Among 11 lead-doped crystals, we want one whose substitution energy comes to 4.5 eV, within 0.1 eV. Calculations run one candidate at a time with PBEsol in VASP.

Earlier calculations give the change in volume per atom of each candidate, listed below.

```
candidate  crystal structure                      defect  change in volume (%)
Mg2Hg                   Pnma  Pb-doped, cell of 24 atoms                  2.42
In4AsP3                  R3m  Pb-doped, cell of 32 atoms                  1.50
Al3InC3                P-6m2  Pb-doped, cell of 28 atoms                  0.41
InAg6Sn               P4/mmm  Pb-doped, cell of 32 atoms                  1.09
GaInTe2                 R-3m  Pb-doped, cell of 28 atoms                  1.30
InMo3Te3              P6_3/m  Pb-doped, cell of 28 atoms                 -1.06
ScCuTeS                 Pmm2  Pb-doped, cell of 32 atoms                  4.04
Li2ZnCdF6                 R3  Pb-doped, cell of 40 atoms                  7.98
Cu2HgSnS4              I-42m  Pb-doped, cell of 32 atoms                  1.04
AlIn2Sb3               I-4m2  Pb-doped, cell of 30 atoms                  2.59
Al6Ga                   R-3m  Pb-doped, cell of 28 atoms                  3.77
```

Among lead-doped crystals, a larger change in volume per atom has mostly gone with a higher substitution energy in earlier results. We use that to guide the choice.

We start with Pb-doped InMo3Te3, which gives a substitution energy of 0.5 eV. Too low a value calls for a larger change in volume per atom. The candidate Pb-doped ScCuTeS, with 4.04 %, is calculated next and gives 4.2 eV. That is too low, so a crystal with a larger change in volume per atom is next: Pb-doped Li2ZnCdF6, whose change in volume per atom is 7.98 %. It gives 4.5 eV. This crystal meets the requirement, which finishes the search after three runs.